**Selecting from films that contain aluminium by band gap**

The band gap is to be 1.84 eV, within 0.08 eV, for one of 11 films that contain aluminium. Candidates are calculated singly with r2SCAN, using VASP.

The candidates and their mean nearest-neighbour distances, as found in earlier calculations, are given in the table.

| candidate | crystal structure | film | mean nearest-neighbour distance (Å) |
|---|---|---|---|
| Al3GaInP5(11-20) | R3m | 7.8 Å | 2.348 |
| Sc2AlSi2(100) | P4/mbm | 9.8 Å | 2.555 |
| Al3Cu2Ag(110) | P2/m | 4.8 Å | 2.405 |
| AlGaS3(001) | C2/m | 13.5 Å | 2.259 |
| AlIn2As2P(010) | Imm2 | 18.7 Å | 2.488 |
| MnAl12(001) | Im-3 | 11.1 Å | 2.604 |
| Al3AsPN(11-20) | P3m1 | 3.7 Å | 2.084 |
| AlInAsP(100) | Pmn2_1 | 10.2 Å | 2.414 |
| Ti2AlCu(001) | P2_1/m | 15.0 Å | 2.621 |
| YAlO3(11-20) | R-3c | 8.0 Å | 1.927 |
| AlRu(110) | CsCl type | 12.6 Å | 2.571 |

Among films that contain aluminium, a larger mean nearest-neighbour distance has mostly gone with a smaller band gap in earlier results, and we use this to choose.

1. First, Sc2AlSi2(100): 0.00 eV.
2. The result is too low, so a crystal with a smaller mean nearest-neighbour distance comes next: AlGaS3(001), with a mean nearest-neighbour distance of 2.259 Å. It gives 1.87 eV.

This crystal therefore meets the requirement, which ends the search.